# Finding the pressure that gives MgF2 (fluorite) a wanted band gap

The task is to find the pressure at which the band gap of MgF2 (fluorite) reaches 11.8 eV, within 0.1 eV. We answer it with G0W0@LDA calculations in ABINIT 10.8.3. The calculations use crystal structures that had already been relaxed with another method, PBEsol. Calculations are available only at 0, 4, 8 and 16 GPa, so the answer has to be chosen from among these settings.

The search opens with a run at 0 GPa, which gives 10.9 eV. We started at one end of the available settings, and the value there is too low. Only the settings on the opposite side can help, so the next run uses 8 GPa and yields 11.4 eV. Taking the last two runs as points on a straight line puts the target at roughly 14.4 GPa. Running at 16 GPa, as near to that as the settings allow, gives 11.8 eV. The result agrees with 11.8 eV to within the tolerance, and no further runs are needed.